### Which of the crystals that contain selenium has the wanted band gap

To find a crystal with a band gap of 1.589 eV, within 0.060 eV, among 14 crystals that contain selenium, we calculate the band gap of the candidates one by one, with vdW-DF3-opt1 in Quantum ESPRESSO. The following table lists the mean nearest-neighbour distance for each candidate, taken from earlier calculations.

| candidate | structure | mean nearest-neighbour distance (Å) |
|---|---|---|
| AlAgSe2 | P-4m2 | 2.4705 |
| Al2GaAg3Se6 | C2 | 2.4709 |
| Ga2TeSeS | Cc | 2.3904 |
| Ge2TeSe | Pmn2_1 | 2.6637 |
| Ga2GeSe | I-42d | 2.4524 |
| Sc2GeSe | R-3m | 2.7012 |
| CdSe | P3_221 | 2.6281 |
| HgSe | P6_3/mmc | 2.6411 |
| GeSb2Se4 | I-4m2 | 2.8062 |
| ZrSeS | P2/m | 2.6000 |
| CdAgAuSiSe4 | I-4 | 2.4321 |
| ZnSe | wurtzite | 2.4338 |
| MgAg2GeSe4 | I-4 | 2.4641 |
| CaMg3Se4 | Cm | 2.5911 |

In earlier results for crystals that contain selenium, the mean nearest-neighbour distance and the band gap mostly move in opposite directions: a larger mean nearest-neighbour distance tends to come with a smaller band gap. This informs which candidate we take.

We start with CdAgAuSiSe4, which gives 0.000 eV. We are below the target, so we move to a smaller mean nearest-neighbour distance and take Ga2TeSeS (2.3904 Å). The result is 1.581 eV. The search is complete after two runs, since this crystal meets the requirement.